The question addressed here is the share of As replaced by N needed for the lattice parameter a of AlGa2In3As6 (P3m1) to reach 4.1731 Å within 0.0400 Å. It is answered by PET-MAD-S 1.6 calculations run in UPET 0.3.1. Calculations are available only at 0, 25, 50, 83.3 and 100 %.

The search starts at 50 %, where the result is 3.7382 Å. This is too low, and a single run does not show which direction raises it, so a second run is made at 83.3 %. It gives 3.4491 Å. Reversing the direction of the last step, the next run at 25 % gives 3.9638 Å. From a linear estimate through the last two points, the target lies at about 1 %. The next run therefore uses 0 % and gives 4.1627 Å. The value falls within the tolerance, which ends the search after four runs.

The table below lists all runs described above in the order in which they were carried out.

```json
[
  {"share replaced (%)": 50, "a (Å)": 3.7382},
  {"share replaced (%)": 83.3, "a (Å)": 3.4491},
  {"share replaced (%)": 25, "a (Å)": 3.9638},
  {"share replaced (%)": 0, "a (Å)": 4.1627}
]
```